## Search over biaxial strain in the (0001) plane for a chosen bulk modulus of SiGe (P-6m2)

Which biaxial strain in the (0001) plane brings the bulk modulus of SiGe (P-6m2) to 60.4 GPa, give or take 1.0 GPa? The answer comes from PBEsol calculations in Quantum ESPRESSO. The data set covers 0, +1.2, +2.4 and +3.6 % and no intermediate settings.

The first run, at 0 %, gives 81.6 GPa. Starting from an end of the range produced a value that was too high, so all remaining candidates lie on one side. Next in line is +1.2 %, with a result of 74.3 GPa. The last two runs, joined by a straight line, point to about +3.5 %. The nearest setting available is +3.6 %, and it gives 60.6 GPa. Since this lies within the tolerance of the target, no further runs are needed.